**The effective hole mass of crystals that contain sulfur: a screening for a target value**

Out of 9 crystals that contain sulfur, one is sought whose effective hole mass equals 0.55 mₑ within 0.06 mₑ. The effective hole mass is computed candidate by candidate with MS1 in VASP. The table below lists the band gap for each candidate. These values come from earlier calculations.

```
candidate   structure  band gap (eV)
La2TaNbS8          C2            0.9
SrAg2S2         P-3m1            1.2
Sr6Si2SO         C2/m            1.1
Al2TeS2        I4_1md            3.2
SiS2            I-42d            3.9
AlGa3Te2S4         Cm            2.5
Zr2HfGeS8        C222            0.9
Al3GaTe2S4         Cm            2.4
MgCdS2           P3m1            2.5
```

The choice among candidates rests on a trend seen earlier for crystals that contain sulfur. There, a larger effective hole mass mostly accompanies a larger band gap.

For the first candidate, SiS2, the effective hole mass is 1.30 mₑ. The target lies below this value. The next crystal should have a smaller band gap, and AlGa3Te2S4, at 2.5 eV, is chosen. Its result is 1.83 mₑ. The result for AlGa3Te2S4 moved away from the target, against the rule of thumb. The band gap is therefore not all that counts. The search goes on. Since the result is too high, a candidate with a smaller band gap is chosen. La2TaNbS8 has a band gap of 0.9 eV and gives 0.49 mₑ. At 0.49 mₑ, the value for La2TaNbS8 is close enough to 0.55 mₑ. The search is complete after three runs.